Target volume per atom for Cr2AgTe4 (spinel): search over biaxial strain in the (001) plane

The aim is to find the biaxial strain in the (001) plane at which the volume per atom of Cr2AgTe4 (spinel) reaches 27.17 Å³, within 0.02 Å³. This is determined by calculations with PET-OMat-S in UPET. Runs can be performed at -1, -0.5, 0, +0.5 and +1 %, and at no other setting.

The search starts at +0.5 %, with a result of 27.27 Å³. It is known that stretching a crystal usually gives it more volume. As the value was too high, the search moved to 0 %, and the result was 27.17 Å³. The deviation from the target is within the tolerance. The search therefore ends.